## Search over biaxial strain in the (010) plane for a chosen density of ZnGeN2 (Pna2_1)

Question: at which biaxial strain in the (010) plane does the density of ZnGeN2 (Pna2_1) reach 5.793 g/cm³, within 0.020 g/cm³? Answered with SevenNet-0 calculations in SevenNet 0.13.0. Calculations can be done at -2.4, -1.2, 0, +1.2 and +2.4 % only.

At 0 % the calculation gives 5.870 g/cm³. Current value: too high. It is known that stretching a crystal usually lowers its density. This points to +1.2 % as the next setting, and it gives 5.786 g/cm³.

This meets the target within the tolerance, and no further runs are needed. An interpolation between runs gives about +1.10 % for exactly 5.793 g/cm³.